# Finding the strain along [100] under uniaxial stress that gives Ta2NbC3 (Immm) a set density

Goal: a density of 12.453 g/cm³ ± 0.010 g/cm³ for Ta2NbC3 (Immm), by varying the strain along [100] under uniaxial stress. Calculations: PBEsol, VASP. Runs can be made at -3.6, -2.4, -1.2 and 0 % only.

The first run, at 0 %, gives 12.371 g/cm³. Because stretching a crystal usually lowers its density, a value that is too low calls for -2.4 %. Result: 12.521 g/cm³. A linear estimate puts the target at about -1.3 %, so -1.2 % is next and gives 12.446 g/cm³. This matches 12.453 g/cm³ within the tolerance. The search ends after three runs.